### Crystals that contain titanium: search for a given refractive index

The question was which of 8 crystals that contain titanium has a refractive index of 2.063, within 0.020. We calculated the refractive index for one candidate at a time with LDA in Quantum ESPRESSO 7.5. The structures used here had been relaxed beforehand with PBEsol. Each candidate's minimum direct gap had been calculated earlier. These values are given below.

```json
[
  {"candidate": "SrTiO3 (R3m)", "minimum direct gap (eV)": 2.3},
  {"candidate": "TiO2 (rutile)", "minimum direct gap (eV)": 1.8},
  {"candidate": "BaTiO3 (cubic perovskite)", "minimum direct gap (eV)": 1.8},
  {"candidate": "TiO2 (P4_2/nmc)", "minimum direct gap (eV)": 2.4},
  {"candidate": "BaTiB2O6 (R-3)", "minimum direct gap (eV)": 2.6},
  {"candidate": "HfTiO4 (I-4m2)", "minimum direct gap (eV)": 2.5},
  {"candidate": "SrTiO3 (cubic perovskite)", "minimum direct gap (eV)": 2.2},
  {"candidate": "PbTiO3 (P4mm)", "minimum direct gap (eV)": 2.2}
]
```

The choice followed earlier results for crystals that contain titanium, in which a larger minimum direct gap was mostly accompanied by a lower refractive index. For PbTiO3, the first candidate, the result was 2.678. The value was above the target. We moved to a larger minimum direct gap and took BaTiB2O6 (2.6 eV), which gave 2.049. This was the crystal we were looking for, so the search ended after two runs.